### Exercise: choosing from crystals that contain oxygen by minimum direct gap

The target was a minimum direct gap of 4.0 eV, with a tolerance of 0.1 eV, and the candidates were 11 crystals that contain oxygen. Each run used PBE in PySCF 2.15.1 and covered a single candidate. The structures used here had first been relaxed with a different method, r2SCAN. The table below listed the candidates with their mean atomic mass, which was known before the search began.

```
candidate     structure  mean atomic mass (u)
ZrTi2Pb3O9       P4/mmm                    64
BaSrTi2O6         Fm-3m                    42
CaO           rock salt                    28
MgO           rock salt                    20
LuNbO4            P-4m2                    55
LaYSc2O6         P4/mmm                    41
SiGeN2O              Cc                    29
Hf2SiSnO8         I-4m2                    53
LaNbO4            P-4m2                    49
MgO         zinc blende                    20
Hf2SnO6           P-3m1                    64
```

Earlier data on crystals that contain oxygen showed a higher mean atomic mass mostly paired with a smaller minimum direct gap. The next candidate was chosen with this in mind.

1. The first candidate was BaSrTi2O6, whose minimum direct gap came out as 1.8 eV.
2. Since the value was below the target, the search moved to a lower mean atomic mass with MgO (rock salt), at 20 u, which gave 4.7 eV.
3. According to a straight line through the two latest points, the target corresponded to a mean atomic mass near 25 u. We chose CaO, whose mean atomic mass of 28 u came closest, and obtained 4.3 eV.
4. From the last two results, a linear estimate gave a mean atomic mass of about 34 u. Of those not yet calculated, SiGeN2O was nearest at 29 u. It gave 3.9 eV.

This crystal met the target within the tolerance, and the search ended after four runs.